The aim of this numerical experiment is to find, among 12 crystals of space group C222, one whose density is 2.771 g/cm³ within 0.300 g/cm³. The density is calculated with PBEsol in VASP, one candidate at a time.

The candidates are listed below together with their mean atomic mass, which is known beforehand.

| candidate | mean atomic mass (u) |
|---|---|
| Sc2NbVGa4Sb4 | 83.3 |
| Si5Pb3 | 95.3 |
| In4AuPdSb4 | 125.0 |
| CdNiPb8 | 182.9 |
| TiPb2O6 | 62.0 |
| ZrTi3Si8 | 38.3 |
| ZrSi2O6 | 27.0 |
| Nb2MoSi6 | 50.0 |
| CdNiSn8 | 112.1 |
| Ti2SnO6 | 34.5 |
| Ta4Nb4SiCN4 | 85.1 |
| CdNiGe8 | 75.2 |

Since earlier results for crystals of space group C222 show a higher density mostly accompanying a higher mean atomic mass, this relation serves as a guide in the search.

The calculation for TiPb2O6, the first candidate, yields 4.349 g/cm³.

To bring the value down toward the target, a crystal with a lower mean atomic mass is chosen next: ZrTi3Si8, at 38.3 u, which gives 4.399 g/cm³.

Contrary to the guiding rule, ZrTi3Si8 moved the result away from the target, indicating that more than the mean atomic mass is involved. We continue with the remaining candidates. Because the last result is too high, we move to ZrSi2O6, whose mean atomic mass of 27.0 u is lower. The calculation yields 2.613 g/cm³.

That agrees with the target of 2.771 g/cm³ closely enough, so this is the crystal in question, and the search stops.